Screening crystals of space group Cmmm for a target density

Which of 14 crystals of space group Cmmm has a density of 4.345 g/cm³, within 0.200 g/cm³? We calculate the density for one candidate at a time with PBEsol in VASP. The table below lists the known mean atomic mass for every candidate.

```
candidate    mean atomic mass (u)
Cr3Ge                        57.2
YSc3InN5                     40.9
Ti2Nb2CN3                    41.9
Nb3Ag                        96.6
MnCrF4                       30.5
WSnO4                        61.1
Mg4Ni3Ag                     47.6
CdPt3O6                      79.4
Co2NiSi6                     38.3
Pb10Te5SeS4                 145.9
Sr3HfSn2S9                   64.5
NbAl6W                       54.8
GeTeSe4                      86.0
Ti4CN3                       30.7
```

The choice follows a trend in earlier results for crystals of space group Cmmm: where the mean atomic mass is higher, the density is mostly higher as well.

1. We start with GeTeSe4, which gives 5.423 g/cm³.
2. This is too high, so the next candidate has a lower mean atomic mass: Sr3HfSn2S9, at 64.5 u. It gives 4.393 g/cm³.

The search therefore ends with this crystal as the one sought.